The target is a volume per atom of 11.74 Å³ for Si2N2O (Cmc2_1), with a tolerance of 0.04 Å³. The setting varied is the pressure. Each run uses AM05 in SIESTA. Runs were possible only at the settings 0, 1.5, 3 and 6 GPa.

At 0 GPa, the calculation yields 11.89 Å³.

The result so far is too high. It is known that pressure lowers the volume per atom. The next run therefore uses 1.5 GPa. It gives 11.72 Å³. This value meets the target of 11.74 Å³ within the tolerance. The search is complete.